## Mg4Zn3O7 (C2/m): adjusting share of Zn replaced by Cd to reach a wanted band gap

For Mg4Zn3O7 (C2/m), we look for the share of Zn replaced by Cd that brings the band gap to 0.950 eV, allowing a tolerance of 0.060 eV. Each run is a calculation with PBEsol in VASP 6.6.1. The crystal structures were relaxed beforehand with r2SCAN. It is worth stating the constraint explicitly: the only settings available for runs are 0, 33.3, 66.7 and 100 %.

Starting at 66.7 %, we find 1.167 eV.

The value is above the target. With a single point the direction is not yet known, so a second run follows at 33.3 %. It gives 1.551 eV.

Treating the last two runs as lying on a straight line, the target falls at about 86 %. At 100 %, the nearest available setting, we find 0.953 eV.

With this the target of 0.950 eV is reached within the tolerance, and the search ends after three runs.